## Ga3AlN4 (P3m1): strain along [0001] under uniaxial stress required for a target uniaxial stress

The uniaxial stress of Ga3AlN4 (P3m1) is to be brought to -5.37 GPa (tolerance 0.60 GPa) by varying the strain along [0001] under uniaxial stress. Each run uses PBEsol in VASP. Only the following settings are open for runs: -1.6, -0.8, +0.8 and +1.6 %.

At +0.8 % the first run gives 2.77 GPa. With the value too high, -1.6 % is taken next, since more stretching needs more tensile stress. Obtained: -5.49 GPa.

That meets the target -5.37 GPa within tolerance. Search stopped after two runs. Exactly -5.37 GPa would lie at about -1.565 %, interpolated from the runs.